# Matching a target mean nearest-neighbour distance within crystals that contain fluorine

Which of 12 crystals that contain fluorine reaches a mean nearest-neighbour distance of 2.4101 Å, within 0.0200 Å? CHGNet 0.3.0 calculations in the chgnet package test one candidate at a time. Already known for all candidates is the mean atomic mass:

\begin{tabular}{lrr}
\hline
candidate & structure & mean atomic mass (u) \\
\hline
MnF2 & rutile & 30.98 \\
Cs2KInF6 & Fm-3m & 53.37 \\
CoSnPF & P4/mmm & 56.90 \\
CdF2 & fluorite & 50.14 \\
Na2NiF6 & Fm-3m & 24.30 \\
Hf2SeSF4 & P4/mmm & 68.00 \\
Zr3PbO4F6 & Fm-3m & 47.06 \\
Cs2SiF6 & Fm-3m & 45.32 \\
CrSnF6 & R-3 & 35.59 \\
CsRbGeF6 & F-43m & 45.00 \\
Cd3Br2Cl2F2 & Fmmm & 67.33 \\
CaPdF4 & I4/mcm & 37.08 \\
\hline
\end{tabular}

Among crystals that contain fluorine, those whose mean atomic mass is higher have mostly shown a larger mean nearest-neighbour distance in earlier results. The search uses this as a guide. Starting with CsRbGeF6, the calculated mean nearest-neighbour distance is 2.1432 Å. The result is too low. Next comes Cd3Br2Cl2F2, whose mean atomic mass is higher (67.33 u). It gives 2.4036 Å. This is the crystal that was wanted, and the search ends.